# Screening crystals that contain tin by volume per atom

We set out to find which of 10 crystals that contain tin has a volume per atom of 9.722 Å³, within 0.600 Å³, calculating the volume per atom with SCAN in VASP for one candidate at a time. The following table lists the candidates together with their mean atomic mass, known in advance.

| candidate | mean atomic mass (u) |
|---|---|
| BaSnO3 (cubic perovskite) | 60.81 |
| Sn4PbS5 (I4/mmm) | 84.23 |
| Si5Sn (P-3m1) | 43.19 |
| NbSiSnC (Pmn2_1) | 62.93 |
| NbSi2Sn2PbC2 (Pm) | 77.21 |
| SnSb (rock salt) | 120.23 |
| InSn (CsCl type) | 116.76 |
| HfSnPb2O6 (Fm-3m) | 80.76 |
| ZnSnO3 (C2/m) | 46.42 |
| SnSiO4 (Pmmm) | 35.13 |

The selection was guided by the trend seen earlier for crystals that contain tin, in which a higher mean atomic mass mostly comes with a larger volume per atom.

For BaSnO3, the first candidate, the volume per atom turned out to be 14.060 Å³. That was higher than wanted, so the search continued with Si5Sn, which has a lower mean atomic mass at 43.19 u. Its result was 21.862 Å³. The value for Si5Sn went the wrong way, contrary to the rule we had assumed, so other influences besides the mean atomic mass must play a part. We kept searching. Since the value lay above the target, the next candidate was SnSiO4, which has a lower mean atomic mass of 35.13 u, and its calculation returned 10.020 Å³. This is the crystal that was sought, so the search ended here after three runs.